Calculations with PBEsol in VASP 6.6.1 are used to find the biaxial strain in the (0001) plane that gives Cd2HgTe2Se (P3m1) a volume per atom of 32.4 Å³, with a tolerance of 0.1 Å³. Runs are available at -0.75, 0, +0.75 and +1.5 % and at no intermediate or further settings.

A first run at +0.75 % results in 32.7 Å³.

So far the result is too high. From physics, stretching a crystal usually gives it more volume. Accordingly, 0 % was run next, and it gave 32.4 Å³.

Since this is close enough to 32.4 Å³, the search is complete.